The question considered here is the share of Te replaced by Se at which Te (P3_221) attains a lattice parameter c of 5.6637 Å, with a tolerance of 0.0400 Å. Calculations with PBE+D3, carried out in CP2K, are used to answer it. Calculations are available only at 0, 33.3, 66.7, 83.3 and 100 %.

Starting at 83.3 %, the calculation gives 5.2699 Å.
The value is too low, and one run alone does not indicate the direction of change. A second run at 66.7 % is therefore made, giving 5.3987 Å.
A straight line through the last two runs reaches the target at about 33 %. The nearest available setting lies at 33.3 %, where the result is 5.6377 Å.
The value is thus close enough to the target of 5.6637 Å, and the search concludes.